## Searching crystals of space group P-3m1 for a chosen longitudinal speed of sound

In this example, the question is which of 11 crystals of space group P-3m1 has a longitudinal speed of sound of 6.436 km/s, within 0.200 km/s. We calculate the longitudinal speed of sound for one candidate at a time, using MACE-MPA-0 in MACE. Earlier calculations give the mean nearest-neighbour distance of each candidate, listed in the table below.

```json
[
  {"candidate": "Ba3Nb2SnO9", "mean nearest-neighbour distance (Å)": 2.2097},
  {"candidate": "K3I2Cl", "mean nearest-neighbour distance (Å)": 3.4123},
  {"candidate": "Co2RuSi6", "mean nearest-neighbour distance (Å)": 2.3265},
  {"candidate": "CrMo3C2N2", "mean nearest-neighbour distance (Å)": 2.1185},
  {"candidate": "TiMo3N4", "mean nearest-neighbour distance (Å)": 2.1610},
  {"candidate": "TiAl3Co2", "mean nearest-neighbour distance (Å)": 2.5294},
  {"candidate": "GeSn2S3", "mean nearest-neighbour distance (Å)": 2.8379},
  {"candidate": "Nb2SiN3", "mean nearest-neighbour distance (Å)": 2.0812},
  {"candidate": "Cd2PbS3", "mean nearest-neighbour distance (Å)": 2.7942},
  {"candidate": "Ti3C2N", "mean nearest-neighbour distance (Å)": 2.1395},
  {"candidate": "BaMg2Bi2", "mean nearest-neighbour distance (Å)": 3.0822}
]
```

Since earlier results for crystals of space group P-3m1 show that a larger mean nearest-neighbour distance mostly comes with a lower longitudinal speed of sound, the mean nearest-neighbour distance gives us a hint about where to look.

Starting with BaMg2Bi2, the calculation yields 3.236 km/s. Because the result is too low, we choose TiAl3Co2, whose mean nearest-neighbour distance of 2.5294 Å is smaller. Its result is 5.823 km/s. Next, we draw a straight line through the last two results. It meets the target near a mean nearest-neighbour distance of 2.3984 Å, so we take Co2RuSi6, the closest remaining candidate at 2.3265 Å, and get 6.480 km/s. That value is close enough to the target of 6.436 km/s, and this crystal is the one the search was after. It took three runs.